The task was to find the biaxial strain in the (001) plane at which the volume per atom of Al10Co2Cu2Ir (P4mm) reached 15.740 Å³, within 0.030 Å³. This was answered with calculations using PET-OMAD-S in UPET. The available settings were 0, +1, +2 and +3 %, and no runs were made at other values.

We started at +3 %, which gave 16.203 Å³.

The result was too high, and it is known that stretching a crystal usually gives it more volume. The search therefore moved to +1 %, which gave 15.751 Å³. With this result inside the tolerance, the search was complete after two runs.